### Finding a target formation energy among crystals that contain aluminium

The question is which of 10 crystals that contain aluminium comes within 0.030 eV/atom of a formation energy of -0.995 eV/atom. Calculations with PBEsol in Quantum ESPRESSO check one candidate at a time. The table lists the volume per atom of every candidate, taken from earlier calculations.

```
candidate     structure  volume per atom (Å³)
AlIn4SbAs2P2         C2                 26.86
Al4AsP3            P3m1                 21.01
AlGa4As4N         I-4m2                 20.01
AlGa2InS6            R3                 18.64
AlGeP              P3m1                 21.28
Al2GaInSe6        P-3m1                 23.37
Al2Ni2Cu           P3m1                 12.99
Ti3NbAl2N2         P3m1                 13.12
Sc2Al3In2N7          Cm                 10.43
Al2GaSb2P          Imm2                 25.80
```

Earlier results for crystals that contain aluminium show a trend: the volumes per atom and formation energies mostly rise together. This trend steers the choice of the next candidate. The first calculation treats AlGa4As4N and yields -0.221 eV/atom. That is too high, so the next candidate has a smaller volume per atom: Sc2Al3In2N7, at 10.43 Å³. It gives -1.006 eV/atom. That is within the tolerance, so this crystal is the one sought. The search stops here.